At which strain along [010] under uniaxial stress does HgSnTeSe (Pmm2) have a mean nearest-neighbour distance of 2.8570 Å? A deviation of up to 0.0010 Å is accepted. The search uses r2SCAN calculations run in VASP 6.6.1. Only the settings 0, +1.5, +3 and +4.5 % are available for runs.

The first run is made at 0 %. It gives 2.8391 Å. The current value is too low. It is known that stretching a crystal usually moves its atoms apart. The next setting is chosen on that basis. The run uses +1.5 %. It gives 2.8484 Å. Drawing a straight line through the last two runs puts the target at about +2.9 %. The run is made at +3 %, as close as possible. It gives 2.8570 Å. The target of 2.8570 Å is met within the tolerance. The search stops here.